I want to know at which biaxial strain in the (10-10) plane the mean nearest-neighbour distance of TaCu3Te3Se (R3m) comes to 2.4878 Å, within 0.0010 Å. To find out, I run PET-OMat-S+D3(BJ) calculations in UPET 0.3.1. The settings at which I am able to carry out runs are -2.4, -1.2, 0, +1.2 and +2.4 %.

My first run is at -1.2 %. The result is 2.4813 Å.

My result is too low at this point. Since stretching a crystal usually moves its atoms apart, the next setting should be 0 %. It gives 2.4883 Å. That is close enough to the target of 2.4878 Å, and I stop after two runs.